# A target band gap among crystals that contain aluminium

Goal: a band gap of 2.27 eV (tolerance 0.20 eV) among 12 crystals that contain aluminium. Method: HSE06@PBE in GPAW 26.7.0, one candidate per run. The geometries come from a prior relaxation with PBEsol. I list the candidates with their mean atomic mass, which was available before the search.

| candidate | mean atomic mass (u) |
|---|---|
| Al2BP3 (P3m1) | 26.28 |
| Li2AlGaC2 (P-4m2) | 22.43 |
| Al7Te10 (R32) | 86.17 |
| Al3Ga2BSb6 (Cm) | 80.15 |
| Al2SbP (P-4m2) | 51.67 |
| LaYAl2O6 (P4/mmm) | 37.78 |
| AlInHgTe4 (I-4) | 121.83 |
| MgAl4CdS8 (F-43m) | 35.79 |
| AlGaO3 (P2_1) | 28.94 |
| AlGa4InAs6 (R3) | 72.52 |
| YAlS3 (R-3c) | 42.41 |
| AlN (wurtzite) | 20.49 |

Among crystals that contain aluminium, earlier results indicate that a higher mean atomic mass usually comes with a smaller band gap. This tells me which candidate to try.

My first calculation was for MgAl4CdS8. It gave 3.48 eV. To bring the value down, I picked AlGa4InAs6, with a higher mean atomic mass (72.52 u), and got 1.07 eV. From a straight line through the last two results, the target lies at a mean atomic mass of about 54.23 u. The run for Al2SbP, the nearest remaining candidate at 51.67 u, gave 1.23 eV. The result is below the target. Next came LaYAl2O6, with a lower mean atomic mass of 37.78 u, which gave 4.91 eV. By a linear estimate from the last two results, the target corresponds to a mean atomic mass near 47.74 u. The closest candidate left is YAlS3, at 42.41 u. It gave 2.39 eV. This crystal is the one I was looking for.